We look for the biaxial strain in its plane at which the maximum zone-centre phonon frequency without LO shift of WSeS (single layer) reaches 416.24 cm⁻¹, within 1.00 cm⁻¹, using PBEsol in GPAW. The available settings are -1.5, 0, +1.5 and +3 %, and runs are limited to these.

Starting at +3 %, the calculation yields 406.63 cm⁻¹. Because the first run already sat at one end of the range and came out too low, the search can only move to one side. With 0 %, the result is 419.20 cm⁻¹. The results at 0 % and +3 % enclose the target, so +1.5 % comes next and yields 413.06 cm⁻¹. Among the available settings, none meets 416.24 cm⁻¹ within the tolerance. The two neighbours 0 % and +1.5 % enclose it, with 0 % closest at 419.20 cm⁻¹. Linear interpolation between their results gives about +0.7 %.